### Crystals that contain rubidium with a given band gap

Which of 13 crystals that contain rubidium has a band gap of 5.1 eV, within 0.2 eV? The band gap is calculated for one candidate at a time with AM05 in VASP 6.6.1. All structures are those obtained by prior relaxation with PBE. Known values of mean atomic mass for the candidates are as follows.

| candidate | structure | mean atomic mass (u) |
|---|---|---|
| CsRbI8 | Pc | 123.4 |
| RbPH2O4 | P2_1/m | 22.8 |
| CsRbPtBr3Cl3 | R3m | 84.4 |
| RbRuMoAs2 | I-4m2 | 86.5 |
| CsRbCdSnI6 | Pm | 121.1 |
| CsRbP2H4O8 | Pm | 25.8 |
| CsRbKScH6 | F-43m | 30.8 |
| RbBiO2 | C2/c | 81.6 |
| CsRbCdSnI6 | P2/m | 121.1 |
| Rb2KScH6 | Fm-3m | 26.1 |
| Rb2CdSnI6 | P4/m | 116.3 |
| CsRbCl8 | Pc | 50.2 |
| RbAlCuN2 | P-4m2 | 40.8 |

For crystals that contain rubidium, earlier results indicate that the band gap mostly falls as the mean atomic mass rises: a higher mean atomic mass usually means a smaller band gap. This informs the selection.

The first calculation, of Rb2KScH6, yields 2.8 eV. Since the value is too low, RbPH2O4 follows, with its lower mean atomic mass of 22.8 u. The result is 5.1 eV. This crystal meets the criterion, and the search concludes after two runs.